The question addressed here is what biaxial strain in the (10-10) plane gives Pd (hcp) an in-plane stress of 2.4 GPa, allowing a deviation of 0.4 GPa. It is answered by calculations with rev-vdW-DF2 in CP2K 2026.2. The available settings are limited to -2, -1, +1 and +2 %.

Starting at -2 %, the calculation returns -4.4 GPa. So far the value is too low. It is known that more stretching needs more tensile stress. The search therefore continues with +1 %, and the result is 2.3 GPa. This value meets the target within the tolerance, and the search is therefore complete.